# AlGa3AsP3 (R3m): finding the share of Ga replaced by In that gives the wanted lattice parameter a

At which share of Ga replaced by In does the lattice parameter a of AlGa3AsP3 (R3m) reach 7.0400 Å, within 0.0200 Å? I answered this with LDA calculations in SIESTA. I have 0, 33.3, 66.7, 83.3 and 100 % to choose from when setting up runs, and nothing in between.

At 100 % the result is 7.1046 Å. The next run uses 66.7 % and gives 6.9694 Å. I chose it because the first run, made at the extreme setting, gave a result that was too high, so only settings on one side were left. From a linear estimate over the last two runs, the target should be near 84 %. The nearest setting I can use is 83.3 %: 7.0410 Å. This lies within the tolerance, which ends the search after three runs.